## Finding the biaxial strain in the (0001) plane that gives AlIn2Sb2As (P3m1) a target volume per atom

We search for the biaxial strain in the (0001) plane that sets the volume per atom of AlIn2Sb2As (P3m1) to 31.94 Å³ within 0.07 Å³. Each run uses r2SCAN in VASP 6.6.1. Calculations are available only at 0, +1, +2 and +3 %.

We begin with +3 %, which gives 32.38 Å³.

The result to date is too high. The next step follows from the fact that stretching a crystal usually gives it more volume. Setting +2 % gives 31.92 Å³.

With this result inside the tolerance, the search stops.

An interpolation between the runs places exactly 31.94 Å³ near +2.04 %.